# Finding the biaxial strain in the (001) plane that gives Li2O (antifluorite) the wanted minimum direct gap

Task: find the biaxial strain in the (001) plane at which the minimum direct gap of Li2O (antifluorite) reaches 5.17 eV, within 0.03 eV. Calculations use PBE in CP2K. Results can be obtained only for 0, +1.2, +2.4 and +3.6 %.

Start at +2.4 %. Result: 4.78 eV. The value is below target. To find the direction, we run at 0 %. Result: 5.15 eV. The target was 5.17 eV. This result is within the tolerance, so the search stops.